Question for this entry: at which number of layers does the electron affinity of CdCl2 (R-3m) come to 3.647 eV (within 0.020 eV)? I answer it with r2SCAN+D3(BJ) runs in GPAW. Runs are possible at 1, 2, 3 and 5 layers and at no other setting.

First setting tried: 2 layers. Result: 3.864 eV. Too high. With a single point I cannot tell the direction, so I tried 1 layer as well and got 3.653 eV. This is within tolerance, so the search ends after two runs.